This section determines the share of N replaced by As at which AlN (wurtzite) has a Young's modulus of 263 GPa, to within 10 GPa, using PBEsol calculations in VASP. Only a fixed set of settings could be run, namely 0, 16.7, 66.7, 83.3 and 100 %.

At 100 %, the first calculation yielded 97 GPa. Since the first result, taken at the outermost setting, was too low, only one direction was left to explore. The next run used 66.7 % and returned 130 GPa. That step moved toward the target without reaching it. The next run, further on at 16.7 %, gave 236 GPa. A linear estimate from the last two results puts the target near 4 %. I used the closest available setting, 0 %, which gave 300 GPa. The search ended without a match. The target of 263 GPa falls between the results for the neighbouring settings 0 % and 16.7 %, but both lie outside the tolerance. I report 16.7 % as the closest, at 236 GPa, and linear interpolation places the target near 10 %.